At which strain along [11-20] under uniaxial stress does the volume per atom of Ga6InSb7 (R3m) come to 31.10 Å³, within 0.03 Å³? This was answered with PBE calculations in VASP. Runs were possible only at -2, -1, 0, +1 and +2 %.

The search started at 0 %, which gave 30.93 Å³.

The value so far was too low. Since stretching a crystal usually gives it more volume, the next run used +2 %, which gave 31.24 Å³.

A straight line through the two latest runs gave about +1.1 % for the target, so the next run was at +1 %, the closest available. It gave 31.08 Å³.

With 31.08 Å³ at +1 %, the target of 31.10 Å³ was reached after three runs.